Searching crystals of space group R3 that contain oxygen for a set elastic constant C33

The task was to find, among 10 crystals of space group R3 that contain oxygen, one whose elastic constant C33 was 117 GPa within 8 GPa. Candidates were calculated one at a time with MACE-MPA-0 in MACE 0.3.16.

Earlier calculations had given the volume per atom for every candidate, as listed below.

```
candidate   volume per atom (Å³)
NiPbBi2O6                  14.23
YAl3O6                      9.89
Ti2MnZnO6                  11.07
LuTaPb2O6                  15.56
LiSn2SbO6                  12.95
Li2VBiO6                   11.34
TiCoNiSnO6                 11.10
Al2SiSnO6                  10.21
Y2GaTlO6                   13.57
FeNi2AsO6                  10.02
```

We relied on a trend seen earlier for crystals of space group R3 that contain oxygen, where those with a larger volume per atom mostly had a lower elastic constant C33.

First, Al2SiSnO6 was calculated and gave 280 GPa. The value exceeded the target, so we moved to a larger volume per atom and took Y2GaTlO6 (13.57 Å³), which gave 169 GPa. A linear estimate from the last two results gave a volume per atom of about 15.14 Å³. The closest remaining candidate was LuTaPb2O6 (15.56 Å³), which gave 121 GPa. With this result the crystal was identified, and the search was complete.